The question is which of 11 crystals of space group P-6m2 that contain silver has a minimum optical phonon frequency of 21 cm⁻¹, within 2 cm⁻¹. It is answered by calculating the minimum optical phonon frequency of the candidates one by one, with EAM in LAMMPS.

For each candidate, the bulk modulus has been calculated before. The values are as follows.

```
candidate,bulk modulus (GPa)
CoCu2Ag,121.0
CoAg3,120.4
AgAu2Pt,149.5
Co2CuAg,140.7
AlCo2Ag,126.9
CoCuAg2,129.9
NiAg9,107.9
NiAg3,109.6
Co3Ag,154.7
TiCo2Ag,134.4
Co6NiAg,164.4
```

Among crystals of space group P-6m2 that contain silver, a higher bulk modulus has mostly been found together with a higher minimum optical phonon frequency in earlier results. The search is guided by this rule.

First, AlCo2Ag is calculated, and a value of 79 cm⁻¹ is found. A lower bulk modulus should bring the value down, so NiAg9 is chosen, with 107.9 GPa. Its result is 21 cm⁻¹. The target, 21 cm⁻¹, is met within the tolerance, so the search ends with this crystal after two runs.